This search looks for the strain along [110] under uniaxial stress that gives TiCoSb (half-Heusler) a volume per atom of 16.54 Å³, allowing 0.02 Å³. All runs are done in the unnamed plane-wave code with r2SCAN. Runs are possible only at the following settings: -2.4, -1.2, 0, +1.2 and +2.4 %.

The first run, at 0 %, gives 16.71 Å³.
The current value is too high. Since stretching a crystal usually gives it more volume, the next run moves to -1.2 %, which gives 16.62 Å³.
The last two runs define a straight line that meets the target at about -2.3 %. At -2.4 %, the nearest setting available, the result is 16.54 Å³.
With this result inside the tolerance of the target, the search is complete.